The question is which pressure brings the lattice parameter c of ZrHf5N6 (P-6m2) to 15.943 Å, within 0.010 Å. Each run uses AM05 in SIESTA. Only the settings 0, 4, 8 and 16 GPa are available for runs.

The search starts at 0 GPa and gets 16.224 Å. The current value is too high. As pressure usually shortens the lattice parameters, the search steps to 4 GPa and obtains 16.149 Å. On a straight line through the last two points, the target lies at about 15.0 GPa. A run at the nearest setting, 16 GPa, gives 15.950 Å. The result lies within tolerance, and the search is complete after three runs.